This page tracks a search: what pressure brings the volume per atom of ZrC (rock salt) to 12.39 Å³, to within 0.04 Å³? The calculations use PBE in Quantum ESPRESSO 7.5. The workflow accepts only 0, 4, 8, 12 and 16 GPa as settings, so the answer has to come from this list.

We start at 0 GPa and get 13.04 Å³. The current value is too high. Physics tells us that pressure lowers the volume per atom. On that basis we pick 4 GPa next and get 12.82 Å³.

From the last two runs, a linear estimate gives about 11.8 GPa. The nearest setting we can use is 12 GPa, and it gives 12.42 Å³. With this result inside the tolerance, the search is complete.